### Finding the biaxial strain in the (001) plane that gives YTaO4 (I-4m2) the wanted mean nearest-neighbour distance

At which biaxial strain in the (001) plane does the mean nearest-neighbour distance of YTaO4 (I-4m2) reach 2.0347 Å, within 0.0005 Å? To answer this I ran calculations with MACE-MPA-0+D3(BJ) in MACE 0.3.16. Only the settings 0, +0.8, +1.6 and +2.4 % can be run, and no values in between.

I began at 0 %, which gave 2.0244 Å. It is known that stretching a crystal usually moves its atoms apart. As the value was too low, the next run used +1.6 %, and the result was 2.0310 Å. On a straight line through the two latest runs, the target falls at about +2.50 %. The run at +2.4 %, the closest available, gave 2.0349 Å. As this is within the tolerance, no further runs were needed. The search took three runs in total.